The question addressed here is what biaxial strain in the (0001) plane gives W2TeSe2S (P3m1) a band gap of 0.858 eV, allowing a deviation of 0.020 eV. It is answered by calculations with evGW0@r2SCAN in VASP 6.6.1. The crystal structures used here had previously been relaxed with HSE06+D3. Runs can be carried out at -0.8, 0, +0.8 and +1.6 % and at no other settings.

At 0 %, the initial calculation yields 1.191 eV. The result lies too high, and one run alone does not indicate the direction of change. A second calculation at +1.6 % yields 0.856 eV. This agrees with the target of 0.858 eV within the tolerance, and the search ends after two runs.